The aim is to identify which of 12 crystals that contain tantalum has a maximum atomic spin moment of 3.936 μB within 0.200 μB. Candidates are calculated one after another with PBEsol in GPAW. The following table lists the mean nearest-neighbour distance of every candidate, as known from earlier calculations.

| candidate | structure | mean nearest-neighbour distance (Å) |
|---|---|---|
| TaNbFe6 | P4/mmm | 2.57 |
| TaFePb2O6 | C2/m | 2.11 |
| TaNbCo4 | F-43m | 2.49 |
| TaFeO4 | C2/m | 1.91 |
| Ta4Co7Ge6 | Im-3m | 2.46 |
| Ti4Ta2CrAlC4 | P-6m2 | 2.23 |
| TiTaSi | half-Heusler | 2.64 |
| Ti2Ta2Cu5Ag | P4mm | 2.62 |
| TaMnC | I-4m2 | 2.01 |
| TaCoNiIr | Pmmm | 2.61 |
| TaFeGe2O6 | P4/mmm | 2.02 |
| TiTaCo2 | P4/mmm | 2.59 |

Among crystals that contain tantalum, earlier results show that the maximum atomic spin moment is mostly smaller where the mean nearest-neighbour distance is larger. The candidates are chosen with this in mind.

A first calculation is made for TaNbCo4, yielding 0.192 μB.

A smaller mean nearest-neighbour distance is sought in the next candidate because the last result lies below the target. This leads to TaFeO4, with 1.91 Å, which gives 3.968 μB.

The search ends here, since this crystal reaches the target of 3.936 μB within the tolerance after two runs.